At what biaxial strain in the (0001) plane does SiGe (P-6m2) reach a volume per atom of 21.44 Å³, within 0.06 Å³? I addressed this with a series of PBE calculations in CP2K. Calculations can be carried out only at the following settings: -1.6, -0.8, 0, +0.8 and +1.6 %.

The initial calculation at 0 % resulted in 22.05 Å³.
Given that stretching a crystal usually gives it more volume, and that the value so far was too high, the appropriate next setting was -0.8 %. At this setting I found 21.74 Å³.
A linear estimate from the last two runs places the target near -1.57 %. I therefore ran at -1.6 %, the closest setting available, and obtained 21.44 Å³.
This is close enough to 21.44 Å³ to fall within the tolerance, so no further runs were needed.

The table below lists all the runs described above in the order in which I carried them out.

| strain (%) | volume per atom (Å³) |
|---|---|
| 0 | 22.05 |
| -0.8 | 21.74 |
| -1.6 | 21.44 |